I search 14 crystals that contain titanium for a volume per atom of 10.2 Å³ ± 0.4 Å³, calculating one candidate after another with r2SCAN in GPAW 26.7.0.

The mean atomic mass is already known for each candidate, as listed below.

| candidate | structure | mean atomic mass (u) |
|---|---|---|
| ZrHfTi2Si4 | Pmm2 | 59.72 |
| TiPdGe | P-62m | 75.64 |
| TiMo2B6 | R-3m | 33.85 |
| ZrTiN2 | P4/mmm | 41.78 |
| Ti3Nb2Ru5 | P2/m | 83.48 |
| Ti3Ta2Ru5 | P2/m | 101.09 |
| TiTaVSi6 | P2 | 49.81 |
| HfTiPb2O6 | P4mm | 73.68 |
| TiGa3 | Cu3Au type | 64.26 |
| TiPtSn | half-Heusler | 120.55 |
| NaTi2BiO6 | C2/m | 42.37 |
| Ti2Te3 | P-31c | 95.71 |
| Ti2Co | antifluorite | 51.56 |
| Ti2Ta3Nb3C4 | P3m1 | 80.45 |

Within crystals that contain titanium, earlier results link a higher mean atomic mass to a larger volume per atom in most cases. I let this steer the search.

1. My first run is for TiTaVSi6. The volume per atom is 13.7 Å³.
2. Above the target, so the next candidate should have a lower mean atomic mass. TiMo2B6, at 33.85 u, gives 8.7 Å³.
3. From a straight line through the two latest results, the target lies near a mean atomic mass of 38.64 u. ZrTiN2, with 41.78 u, is closest and gives 10.9 Å³.

The search closes without a hit. Aiming at 10.2 Å³, I expected the wanted mean atomic mass to fall between 33.85 u and 41.78 u, following the results so far and the search rule. No candidate left untried falls in that range. My closest result was 10.9 Å³, for ZrTiN2.